# Which of the crystals of space group I-4 has the wanted minimum direct gap

The aim is to identify, among 12 crystals of space group I-4, a crystal with a minimum direct gap of 4.22 eV within 0.30 eV, calculating the minimum direct gap of one candidate after another with GLLB-SC in GPAW 26.7.0. Atomic positions and cells were taken from a prior relaxation with r2SCAN. Already known for all of them, the mean atomic mass is shown in the following table.

| candidate | mean atomic mass (u) |
|---|---|
| AlAsO4 | 28 |
| InPS4 | 46 |
| BPO4 | 18 |
| AlPO4 | 20 |
| In2CdTe4 | 122 |
| Ga2HgTe4 | 121 |
| Si9Sn | 37 |
| Al2CdSe4 | 69 |
| ZnAlGaS4 | 41 |
| Ga2HgSe4 | 94 |
| Si5GeN8 | 23 |
| GaInCdSe4 | 88 |

For crystals of space group I-4, earlier calculations indicate that where the mean atomic mass is higher, the minimum direct gap is mostly smaller. This trend steers the search.

The crystal ZnAlGaS4 comes first, and its minimum direct gap turns out to be 4.83 eV.

As the result is too high, the search moves to a higher mean atomic mass and takes InPS4 (46 u), which comes out at 4.21 eV.

This result lies within the tolerance, and the crystal is the one sought.